We looked among 11 crystals that contain phosphorus for one whose mean nearest-neighbour distance came to 2.51 Å, within 0.02 Å, calculating one candidate after another with PBEsol+D3(BJ) in SIESTA 5.4.2. The known mean atomic mass of the candidates is shown in the following table.

```
candidate         mean atomic mass (u)
Ga5As2P3 (R3m)                      59
Al5As2P3 (R3m)                      38
In2AsP (P-4m2)                      84
SrCa2P2O8 (R-3m)                    28
Ga3As2P (Imm2)                      65
Al3As2P (Imm2)                      44
GaBP2 (P-4m2)                       36
Ga2AsP (P-4m2)                      61
AlIn2As2P (Imm2)                    73
Ga4SbAsP2 (R3m)                     67
In3As2P (Imm2)                      88
```

For crystals that contain phosphorus, earlier results suggested that a higher mean atomic mass usually meant a larger mean nearest-neighbour distance, so the search followed that lead. Ga5As2P3 was calculated first. Its mean nearest-neighbour distance came to 2.37 Å. The result fell short, so a crystal with a higher mean atomic mass came next. AlIn2As2P, at 73 u, gave 2.50 Å. This was the crystal in question, since its value lay within the tolerance of the target.